Screening crystals of space group I4_1md for a given transverse speed of sound

The aim is to find, among 15 crystals of space group I4_1md, one with a transverse speed of sound of 3.176 km/s, within 0.200 km/s. Candidates are calculated one after the other with PBEsol in the unnamed code. Each candidate has a volume per atom from earlier calculations. These are listed below.

<table>
<tr><th>candidate</th><th>volume per atom (Å³)</th></tr>
<tr><td>AlIrO4</td><td>9.7</td></tr>
<tr><td>NbVO4</td><td>10.8</td></tr>
<tr><td>InIrO4</td><td>11.7</td></tr>
<tr><td>In2TeS2</td><td>31.1</td></tr>
<tr><td>TiNbCN</td><td>10.2</td></tr>
<tr><td>NbN</td><td>10.7</td></tr>
<tr><td>MoSnO4</td><td>11.7</td></tr>
<tr><td>ZrNbCN</td><td>11.5</td></tr>
<tr><td>HfNbCN</td><td>11.3</td></tr>
<tr><td>SnSiO4</td><td>10.0</td></tr>
<tr><td>WMoC</td><td>12.1</td></tr>
<tr><td>IrWO4</td><td>11.0</td></tr>
<tr><td>LaIrGe</td><td>22.1</td></tr>
<tr><td>TiMoC</td><td>12.6</td></tr>
<tr><td>TiMoN</td><td>11.8</td></tr>
</table>

Earlier results for crystals of space group I4_1md show that those with a larger volume per atom mostly have a lower transverse speed of sound. This guides the choice of candidates.

1. The search starts with TiNbCN, which gives 5.486 km/s.
2. Since the value is above the target, the search moves to a larger volume per atom. TiMoC, at 12.6 Å³, yields 3.489 km/s.
3. Too high. A crystal with a larger volume per atom is chosen, LaIrGe (22.1 Å³), and gives 1.494 km/s.

The search ended without a match. From the results so far and the search rule, the wanted crystal should have a volume per atom between 12.6 Å³ and 22.1 Å³. No untried candidate lies in that range. Closest result: TiMoC, with 3.489 km/s.